Among 10 crystals that contain palladium, which one has a maximum atomic spin moment of 1.79 μB, within 0.10 μB? Calculations with PBEsol in VASP check one candidate at a time.

The density of states near the Fermi level of every candidate is known from earlier calculations. Here they are.

```
candidate,structure,DOS within 0.2 eV of the Fermi level (states/eV per atom)
CoPd,P-3m1,0.81
CoNi2Pd,P-6m2,1.25
VPd4Ge,P-6m2,0.97
MnPd3,Cu3Au type,0.97
Mn3Pd,P-6m2,1.35
Mn2Fe3Ni3Pd2,P4mm,0.82
CoPd,NiAs type,1.03
Ni3Pd,P4/mmm,1.59
FeCoPd,P3m1,1.19
FePd,P-3m1,1.02
```

Earlier results for crystals that contain palladium help here. In these, the maximum atomic spin moment is mostly smaller when the density of states near the Fermi level is higher.

Start with Mn2Fe3Ni3Pd2. The result is 3.53 μB. The value is too high. A higher density of states near the Fermi level should help, so we try CoNi2Pd (1.25 states/eV per atom). It gives 1.78 μB. This is the crystal we were looking for.